Here I looked for the biaxial strain in the (001) plane that gives LaInO3 (Pnma) a volume per atom of 14.769 Å³, allowing a deviation of 0.020 Å³. All runs used PBE in VASP. One thing to be aware of is that the setting cannot be varied freely. Runs are possible at -1, 0, +1 and +2 % and at no other values.

I started at -1 %, which gives 14.324 Å³. The current result is too low, and stretching a crystal usually gives it more volume. Putting those two together, the next setting to try was 0 %. It gave 14.473 Å³.

If the value changed linearly, the target would be reached near +2.0 %. So the next run is at +2 %, the nearest setting available, giving 14.770 Å³. That is close enough to 14.769 Å³, so no further runs were needed.